## Finding the biaxial strain in the (0001) plane at which LiAlS2 (P3m1) reaches a target band gap

I looked for the biaxial strain in the (0001) plane that brings the band gap of LiAlS2 (P3m1) to 1.706 eV, within 0.020 eV, using PBEsol in VASP 6.6.1 and trying one setting after another. Runs are possible only at -3, -1.5, 0, +1.5 and +3 %, so that is the set of settings to choose from.

The first setting was 0 %, with a result of 1.512 eV.

It was too low, and without a second point I had no idea which way to go, so I ran -3 % as well, giving 1.695 eV. Since this lies within the tolerance, the search was complete after two runs.